For BeO (wurtzite), the in-plane stress depends on biaxial strain in the (0001) plane. Which value gives 2.110 GPa, within 0.500 GPa? MACE-MPA-0 calculations in MACE decide. The choice of settings is fixed. Calculations can be done at -1, -0.5, +0.5 and +1 %, and at no other values.

Run one is at −0.5 %. It yields −2.404 GPa. Here the result is too low. It is known that more stretching needs more tensile stress. Following this, we try +1 %. It yields 4.470 GPa.

A straight line through the last two runs reaches the target near +0.49 %. The closest available setting is +0.5 %. It gives 2.303 GPa. The result matches 2.110 GPa within the tolerance. We stop here.